For BaTiO3 (cubic perovskite), the biaxial strain in the (001) plane giving a volume per atom of 13.051 Å³, within 0.030 Å³, is located through r2SCAN calculations in GPAW. Only the following settings are available for runs: -1.2, 0, +1.2 and +2.4 %.

At 0 %, the result is 12.853 Å³.

The current value is too low, and stretching a crystal usually gives it more volume. The search therefore moves to +1.2 %. The result there is 13.054 Å³. With this result inside the tolerance, the search ends. It took two runs.